We search for the biaxial strain in the (010) plane that brings the static permittivity of YNbO4 (P2/c) to 17.61 ± 0.10, using PBEsol in VASP. The accessible settings are limited to -2, -1, 0, +1 and +2 %.

Starting from 0 % gives 17.11. This is too low, and one run does not show which way to go. A second run at +1 % gives 17.64. The tolerance is met, and the search concludes. Between the runs, interpolation gives about +0.94 % for exactly 17.61.